Search for a given volume per atom among crystals of space group Cmcm

Which of 11 crystals of space group Cmcm has a volume per atom of 8.4 Å³, within a tolerance of 0.6 Å³? To answer this, the volume per atom is computed for each candidate in turn with r2SCAN+rVV10 in the unnamed plane-wave code.

The mean atomic mass of each candidate is already known and is listed in the following table.

| candidate | mean atomic mass (u) |
|---|---|
| Na9Sn4 | 52 |
| Y2TlCuS4 | 72 |
| SrPtS2O | 73 |
| SrNiO2 | 45 |
| SrNiS2O | 45 |
| MgCo2O4 | 29 |
| Si2Te | 61 |
| AlAg2 | 81 |
| SrCuO2 | 46 |
| HfTe5 | 136 |
| ZrAg | 100 |

The choice of candidates rests on earlier findings for crystals of space group Cmcm, according to which their mean atomic masses and volumes per atom mostly increase together. The first candidate is Si2Te, and its volume per atom comes out at 25.9 Å³. Since the value exceeds the target, the search turns to a crystal with a lower mean atomic mass, namely MgCo2O4 (29 u). The result is 8.5 Å³. This crystal thus satisfies the condition of the search, which ends here.